We determine, with r2SCAN+D3(BJ) calculations in the unnamed plane-wave code, the biaxial strain in the (001) plane that brings the in-plane stress of BaSrTi2O6 (P4/mmm) to 4.17 GPa within 0.80 GPa. Calculations are available only at -2, -1, +1 and +2 %.

The search begins at +2 %, with a result of 6.91 GPa. Given that more stretching needs more tensile stress and that the present value is too high, the next run uses +1 %. Its result is 3.64 GPa. With this result inside the tolerance, the search is complete after two runs. Interpolating between the runs gives about +1.16 % for exactly 4.17 GPa.